### Target maximum zone-centre phonon frequency without LO shift across crystals that contain ruthenium

This search looks for a maximum zone-centre phonon frequency without LO shift of 327.6 cm⁻¹, within 10.0 cm⁻¹, among 12 crystals that contain ruthenium, calculating one candidate at a time with PET-OMAD-S in UPET.

For guidance, the mean atomic mass of each candidate is given here.

```
candidate  structure  mean atomic mass (u)
Al3Ru2        I4/mmm                  56.6
HfAl2Ru        F-43m                  83.4
AlGaRu2      Heusler                  74.7
YRu2Ge2       I4/mmm                  87.3
RuMo          P4/mmm                  98.5
Be2PtRu       P4/mmm                  78.5
Cu2AgRu         P3m1                  84.0
Al6CuRu2        C2/m                  47.5
Ti2AlRu       P4/mmm                  55.9
TiAlRu          Amm2                  58.6
TaRuW2         F-43m                 162.4
TiNbRu2      Heusler                  85.7
```

Among crystals that contain ruthenium, earlier results link a higher mean atomic mass to a lower maximum zone-centre phonon frequency without LO shift in most cases. The search uses this.

The first candidate is TiNbRu2, with a maximum zone-centre phonon frequency without LO shift of 238.1 cm⁻¹. This is too low, so the next candidate has a lower mean atomic mass: TiAlRu, at 58.6 u. It gives 498.3 cm⁻¹. Linear estimate: a mean atomic mass of about 76.4 u. Nearest remaining candidate: AlGaRu2, at 74.7 u, giving 320.0 cm⁻¹. This crystal fits the target, and no further candidates are needed.